In this section I look among 10 crystals of three elements for one whose minimum direct gap is 3.05 eV, to within 0.10 eV. Each candidate was calculated in turn with PBE0-1/3, using VASP. The crystal structures used here had previously been relaxed with r2SCAN. I list here the mean atomic mass of the candidates, a quantity already available for all of them.

| candidate | mean atomic mass (u) |
|---|---|
| PbTiO3 (P4mm) | 61 |
| Ca3ZnO4 (Cmmm) | 31 |
| Ca2MgSe3 (P-3m1) | 57 |
| MgCdO2 (P4/nmm) | 42 |
| CaCdO2 (P4/nmm) | 46 |
| Ca2MgTe3 (P-3m1) | 81 |
| InAlSb2 (R3m) | 96 |
| Ca2MgS3 (P-3m1) | 33 |
| Al7As3P4 (R3m) | 38 |
| In7As3P4 (R3m) | 82 |

In earlier results for crystals of three elements, the mean atomic mass and the minimum direct gap have mostly moved in opposite directions, a higher mean atomic mass going with a smaller minimum direct gap. I follow this trend in picking the next candidate.

A first calculation, for In7As3P4, gives 1.88 eV. Too low. The next choice is therefore PbTiO3, with a lower mean atomic mass of 61 u. Its result is 5.25 eV. The straight line through the previous two points meets the target at a mean atomic mass near 75 u. I chose Ca2MgTe3, at 81 u, as the nearest remaining candidate and found 4.32 eV. In all, I made three runs in this search. On the evidence of those runs and of the rule by which candidates were chosen, the crystal I was seeking should have a mean atomic mass between 81 u and 82 u, but no candidate left untried lies in that interval. The closest value among my results was 1.88 eV, obtained for In7As3P4.